For Ni2Cu3 (C2/m), the biaxial strain in the (001) plane was sought at which the volume per atom equals 11.40 Å³ to within 0.02 Å³, using MACE 0.3.16 with MACE-MPA-0. Calculations are available only at -2, -1, 0, +1 and +2 %.

The first run, at 0 %, gave 11.51 Å³. It is known that stretching a crystal usually gives it more volume. Because the current value is too high, -1 % was chosen next, and it yielded 11.40 Å³. With this result inside the tolerance, the search was concluded after two runs.